Selecting a crystal from crystals that contain cadmium by its formation energy

This part of the report searches 10 crystals that contain cadmium for one with a formation energy of -0.509 eV/atom, within 0.020 eV/atom, and the formation energy of each candidate is calculated in turn with MACE-MPA-0+D3(BJ) in MACE. Since the mean atomic mass is already available for every candidate, it is given in the following table.

\begin{tabular}{lrr}
\hline
candidate & structure & mean atomic mass (u) \\
\hline
Zn2Ga2CdO6 & R3m & 43.5 \\
MgZn2CdTe4 & Pm & 97.2 \\
In3TlCdAs4Se & R3m & 104.0 \\
ZnCdSe2 & P3m1 & 83.9 \\
In2CdSeS3 & P1 & 73.9 \\
Mg2Cd4Te3Se3 & P3m1 & 93.2 \\
CsCdN3O6 & R3 & 34.8 \\
MgCd2HgS4 & Cm & 72.2 \\
Mg3Cd3Te5Se & Cm & 93.9 \\
ZnCd3Se2S2 & Cmm2 & 78.1 \\
\hline
\end{tabular}

Since earlier results for crystals that contain cadmium show that a higher mean atomic mass generally comes with a higher formation energy, this was used as a guide in the search.

1. The search begins with Mg2Cd4Te3Se3, for which the calculation gives -0.634 eV/atom.
2. Because the last result is too low, In3TlCdAs4Se was taken next, as its mean atomic mass of 104.0 u is higher, and the calculation gives -0.186 eV/atom.
3. The last two results give a straight line that reaches the target at a mean atomic mass of roughly 96.2 u, and MgZn2CdTe4, whose mean atomic mass of 97.2 u is nearest among those left, gives -0.468 eV/atom.
4. According to a straight line through the last two results, a mean atomic mass of about 96.2 u should meet the target. The closest of the remaining crystals is Mg3Cd3Te5Se, with 93.9 u, which gives -0.626 eV/atom.

Over four runs, no crystal with the desired properties turned up. According to the guiding rule and the values computed along the way, the mean atomic mass of the wanted crystal ought to lie between 93.9 u and 97.2 u, but none of the remaining candidates does. The nearest value we reached was MgZn2CdTe4's, at -0.468 eV/atom.